Goal: a mean nearest-neighbour distance of 2.7456 Å (within 0.0020 Å) for MoTe2 (single layer), reached by changing the biaxial strain in its plane. Calculations were done with PET-OMat-S in UPET. Calculations could be set up at 0, +1.5, +3 and +6 % and at no other settings.

The search began at 0 %. The result was 2.7340 Å.

Because stretching a crystal usually moves its atoms apart and the last result was too low, the next setting followed directly: +1.5 %. Its run gave 2.7451 Å.

That result met the target of 2.7456 Å, and no further runs were made.